Ti7NiSi8 (Cm): vary biaxial strain in the (100) plane until the volume per atom is 15.055 Å³ (tolerance 0.020 Å³). Calculated with PBE using CP2K. Runs are available only at -0.8, 0, +0.8 and +1.6 %.

Initial setting 0 %, result 14.761 Å³. Because stretching a crystal usually gives it more volume, a value that is too low calls for a step toward +0.8 %. Run at +0.8 %: 14.908 Å³. A line through the last two results gives about +1.60 %. Nearest setting is +1.6 %, result 15.058 Å³. +1.6 % gives 15.058 Å³, which meets the target of 15.055 Å³. Three runs in total.